For Si3Sn (Fmm2), I want the biaxial strain in the (010) plane that puts the minimum optical phonon frequency at 78.5 cm⁻¹, within 0.5 cm⁻¹. The runs use GFN1-xTB in tblite. My calculations cover -1.5, -0.75, 0, +0.75 and +1.5 % and nothing else.

Starting at -0.75 %, I get 71.2 cm⁻¹.

That is too low, and from one run I cannot tell which way to go, so I make a second run at -1.5 %. It gives 68.5 cm⁻¹.

From a straight line through the last two points, the target should lie at about +1.28 %. The closest setting I can use is +1.5 %, and it gives 78.4 cm⁻¹.

It meets the target of 78.5 cm⁻¹ within the tolerance, so I made no further runs.